The biaxial strain in the (0001) plane is varied until the mean nearest-neighbour distance of CuIr (WC type) equals 2.6621 Å to within 0.0004 Å. Each run is a calculation with PET-OMat-S in UPET 0.3.1. Calculations are available only at the following settings: 0, +0.75, +1.5 and +2.25 %.

Starting at 0 %, the value obtained is 2.6708 Å. At the extreme setting used first, the computed value is too high. The remaining settings lie on a single side, and +1.5 % is taken next. It gives 2.6652 Å. A straight line through the last two runs reaches the target at about +2.33 %. The nearest available setting is +2.25 %, which gives 2.6621 Å. As this lies within the tolerance, the search terminates here.

The table below lists each of the runs described above in the sequence in which they were carried out.

| strain (%) | mean nearest-neighbour distance (Å) |
|---|---|
| 0 | 2.6708 |
| 1.5 | 2.6652 |
| 2.25 | 2.6621 |